For TiMo (Cmmm), the pressure is to be found at which the Fermi velocity equals 4.86 ×10⁵ m/s to within 0.03 ×10⁵ m/s. The question is answered by calculations with PBE, using GPAW. No settings other than 0, 4, 8, 12 and 16 GPa were considered in the calculations.

A first run is made at 0 GPa. It gives 4.32 ×10⁵ m/s. A value that was too low was obtained in the first run, which used one of the two extreme settings. The remaining candidates all lay on one side, and 8 GPa was taken next. The result was 4.58 ×10⁵ m/s. The last two runs, joined by a straight line, place the target at about 16.6 GPa. At 16 GPa, the nearest setting available, 4.85 ×10⁵ m/s is obtained. The target 4.86 ×10⁵ m/s is thereby reached within the tolerance, and no further runs were made.